Finding the pressure at which In2SbP (R3m) reaches a set lattice parameter c

Search over pressure for In2SbP (R3m). Target lattice parameter c: 21.57 Å within 0.02 Å. Each run is a PBEsol calculation in VASP 6.6.1. The choice is limited to 0, 1, 2, 3 and 4 GPa. Runs at other settings are not possible.

First setting 4 GPa. The value comes out as 21.14 Å.

The result is too low. From physics, pressure usually shortens the lattice parameters. That points to 2 GPa as the next setting. 2 GPa gives 21.34 Å.

The last two points on a straight line give about -0.3 GPa for the target. The run goes to 0 GPa, the nearest option, and gives 21.58 Å.

This lies within the tolerance. The search ends.

The runs described so far are collected in the table below, first to last.

<table>
<tr><th>pressure (GPa)</th><th>c (Å)</th></tr>
<tr><td>4</td><td>21.14</td></tr>
<tr><td>2</td><td>21.34</td></tr>
<tr><td>0</td><td>21.58</td></tr>
</table>